The volume per atom of AlGaGeO5 (Pc) as a function of share of Ge replaced by Si, and where it hits the target

We look for the share of Ge replaced by Si that brings the volume per atom of AlGaGeO5 (Pc) to 11.63 Å³, within 0.03 Å³, calculating each setting with r2SCAN in the unnamed plane-wave code. The settings available for the runs are 0, 25, 50, 75 and 100 %, and no others.

The first run, at 50 %, gives 11.53 Å³.

This falls short of the target. A second run at 75 % shows how the value responds, giving 11.33 Å³.

Since the step went the wrong way, we run at 25 % on the opposite side and get 11.63 Å³.

That is within the tolerance, and the search ends after three runs.

The table below lists all runs described above, in the order in which they were made.

| share replaced (%) | volume per atom (Å³) |
|---|---|
| 50 | 11.53 |
| 75 | 11.33 |
| 25 | 11.63 |